To find the pressure at which the lattice parameter a of Sc4S3O3 (P2/m) is 6.1072 Å, within 0.0200 Å, I ran a series of calculations with r2SCAN in VASP 6.6.1. I should add that I can only run the calculations at 0, 4, 8 and 12 GPa and at nothing in between.

The first setting was 0 GPa, with a result of 6.3396 Å. Since the value was too high and pressure usually shortens the lattice parameters, the sensible next step was 8 GPa. It gave 6.1104 Å. Since this lies within the tolerance, the search was complete after two runs.